Pressure as a control parameter for the band gap of Sr2ZnN2 (I4/mmm)

For Sr2ZnN2 (I4/mmm), the pressure required to bring the band gap to 0.76 eV, within 0.02 eV, was established by a series of LDA calculations with FLEUR MaX-R8.1. Prior to these calculations, all structures were relaxed at the PBEsol level. Runs can be performed only at the settings 0, 5, 10 and 20 GPa, and no intermediate values are accessible.

A value of 0.27 eV resulted from the initial run at 20 GPa.

The first run was performed at an end of the range of settings and fell short of the target. The remaining candidates therefore lay on one side only, and the calculation was repeated with 5 GPa, giving 0.69 eV.

The direction of the last step was correct, but a larger change was needed. At 0 GPa, a value of 0.76 eV was found.

The target of 0.76 eV is thus met within the tolerance, and the search was concluded after three runs.